We determine, with PBEsol in Quantum ESPRESSO 7.5, the pressure at which Ba2MgWO6 (Fm-3m) attains a lattice parameter a of 7.998 Å to within 0.008 Å. Calculations are available only at 0, 2.5, 5 and 10 GPa.

The first run, at 2.5 GPa, gives 8.041 Å.

The current value is too high, and pressure usually shortens the lattice parameters. The search therefore moves to 5 GPa, with 7.997 Å.

This is within tolerance of the target, and no further runs are needed.